## Selection from crystals of space group Pmm2 that contain nitrogen by density

Sought is the crystal among 11 crystals of space group Pmm2 that contain nitrogen with a density of 9.96 g/cm³, within 0.30 g/cm³. The density is calculated one candidate at a time with PBE in Quantum ESPRESSO. For each candidate, the known mean atomic mass is given in the following table.

```
candidate  mean atomic mass (u)
TaMoCN                       76
Nb7MoN8                      54
TaNb3N4                      64
AlGaIn2N4                    48
Y2AlGaN4                     41
NbWCN                        76
AlInAsN                      58
Ti3Mo5N8                     46
Ta3AlCN3                     78
YScAlInN4                    41
Nb4CN3                       53
```

Earlier results for crystals of space group Pmm2 that contain nitrogen show that those with a higher mean atomic mass mostly have a higher density. This is used to guide the choice of candidates.

The search starts with Nb7MoN8, for which 8.37 g/cm³ is obtained. The result is too low. AlInAsN, whose mean atomic mass is higher at 58 u, follows and gives 5.10 g/cm³. Contrary to the rule of thumb, AlInAsN lies further from the target, which shows that the mean atomic mass alone does not decide. The search goes on. Since the value is too low, Ta3AlCN3 is calculated next for its higher mean atomic mass of 78 u. The result is 12.38 g/cm³. Too high. A lower mean atomic mass is chosen next, that of TaNb3N4 (64 u), which yields 9.99 g/cm³. With four runs made in total, this crystal is identified as the one sought.